The question considered is which share of P replaced by Sb brings the mean nearest-neighbour distance of TaNbAs2P2 (Cm) to 2.6775 Å, with a tolerance of 0.0090 Å. It is answered by PET-OMat-S calculations in UPET 0.3.1. The search is restricted to the computed settings, namely 0, 25, 50, 75 and 100 %.

The first run, at 100 %, gives 2.7416 Å. The search began at the end of the range of settings. That result exceeded the target, which leaves settings in only one direction. Accordingly, 50 % followed, with a result of 2.6503 Å.

From the last two points, a linear estimate puts the target at roughly 65 %. The nearest setting is 75 %, where the result is 2.6726 Å. This is within the tolerance, and the search ends here.